In this section I look among 10 sheets that contain bromine for one whose electron affinity is 5.551 eV, to within 0.060 eV. Each candidate was calculated in turn with LDA, using CP2K. For each candidate I already have the band gap from previous calculations, which the following table lists.

| candidate | form | band gap (eV) |
|---|---|---|
| ZrBrN | 2 layers | 1.7 |
| ZnCdBr4 | single layer | 3.4 |
| BiSbBr6 | single layer | 2.6 |
| InBr3 | single layer | 3.0 |
| ZnCdBr2Cl2 | single layer | 3.5 |
| ZrBr2 | single layer | 0.6 |
| GaSBr | single layer | 1.3 |
| BiBrO | single layer | 2.2 |
| CdBr2 | parallel, Br over Br | 3.1 |
| CrSBr | 2 layers | 0.2 |

Earlier results for sheets that contain bromine show that those with a larger band gap mostly have a smaller electron affinity. I use this to guide the choice of the next candidate.

A first calculation, for CdBr2, gives 4.346 eV. Too low. The next choice is therefore ZrBr2, with a smaller band gap of 0.6 eV. Its result is 3.930 eV. The result for ZrBr2 moved away from the target, contrary to the rule of thumb, so the band gap is evidently not all that matters. I continue the search nonetheless. As the value is too low, I went on to CrSBr, whose band gap of 0.2 eV is smaller. The calculation gives 5.513 eV. I thus arrive at CrSBr, whose value of 5.513 eV meets the target of 5.551 eV.